We seek the share of Si replaced by Ge at which PtSi (Pnma) has a lattice parameter a of 5.5846 Å, to within 0.0020 Å. The answer comes from PBEsol calculations run in VASP. No settings other than 0, 6.25, 12.5 and 25 % can be run.

The search begins at 12.5 %, which yields 5.6008 Å. Since the value is too high and one run gives no trend, a further run follows at 6.25 %. It gives 5.5901 Å. The value moved toward the target but did not reach it. A run further along, at 0 %, gives 5.5843 Å. The target of 5.5846 Å is thus met within the tolerance. The search ends after three runs. The exact target of 5.5846 Å would correspond to about 0.32 %, by interpolation between the runs.